**Locating the pressure that sets the lattice parameter a of Ti4Al3CoCu8 (P4/mmm)**

Calculations with PBEsol in the unnamed plane-wave code were used to find the pressure at which Ti4Al3CoCu8 (P4/mmm) has a lattice parameter a of 2.788 Å, within 0.005 Å. No setting other than 0, 4, 8, 12 and 16 GPa is accessible to the calculations.

At 0 GPa, the first calculation gave 2.874 Å.

So far the result is too high. It is known that pressure usually shortens the lattice parameters. The search therefore moves to 4 GPa. There the value is 2.844 Å.

A straight line through the last two runs reaches the target at about 11.5 GPa. The nearest available setting is 12 GPa, which gave 2.791 Å.

This meets the tolerance. In total, the search required three runs.